Which of 16 crystals of four elements has a mean nearest-neighbour distance of 3.3206 Å, within 0.0400 Å? To find out, the mean nearest-neighbour distance is calculated with PET-MAD-S 1.6 in UPET for one candidate at a time. The table below lists the mean atomic mass of each candidate, which is already known.

| candidate | mean atomic mass (u) |
|---|---|
| Na4Hg2SbAs (Amm2) | 86.23 |
| Li2VAgO4 (P-6m2) | 29.59 |
| Li4Cu3Au3Ge2 (Cm) | 79.55 |
| Na2TiWO6 (P4/mmm) | 37.37 |
| Mg2InAgSe4 (I-42m) | 73.40 |
| ZnAg2GeH8 (P3m1) | 30.15 |
| ZrHf4CN4 (R3m) | 87.32 |
| Ge2BiSb3Se8 (C222) | 96.52 |
| ScGaTe2H2 (Pmm2) | 61.98 |
| Zr3Hf2CN4 (R-3m) | 69.87 |
| Ti2VSiC2 (P6_3mc) | 33.13 |
| Sn2Pb3Se3S2 (R-3m) | 116.01 |
| Hf2WCN2 (P3m1) | 96.81 |
| ScHfW2Mo2 (Imm2) | 130.50 |
| HfNbSi2C4 (P3m1) | 46.95 |
| CsPbI2Br (Pmmm) | 134.76 |

Within crystals of four elements, earlier results show the mean nearest-neighbour distance mostly rising as the mean atomic mass does, so that a higher mean atomic mass points to a larger mean nearest-neighbour distance. This guides the selection. For ScGaTe2H2, the first candidate, the calculation gives 2.2256 Å. Since the value falls short of the target, the search moves to CsPbI2Br, whose mean atomic mass of 134.76 u is higher. Its result is 3.3142 Å. The crystal sought is therefore this one, found within the tolerance of the target after two runs.